At which share of Ti replaced by Hf does the volume per atom of Ti3NiSi4 (Pm) reach 15.446 Å³, within 0.090 Å³? I answer this with LDA calculations in SIESTA 5.4.2. Runs were possible only at 0, 33.3, 66.7 and 100 %, so the answer is limited to these settings.

My first run is at 0 % and yields 13.493 Å³. The first run uses the setting at one end of the range and gives a value that is too low. Only settings on one side remain, so 33.3 % comes next. It gives 14.407 Å³. A straight line through the last two runs reaches the target at about 71 %. The nearest available setting is 66.7 %, which gives 14.900 Å³. The direction was right, the step too small. At 100 %, further on, I get 15.388 Å³. With this, the search is done. The result is within the tolerance, and it took four runs.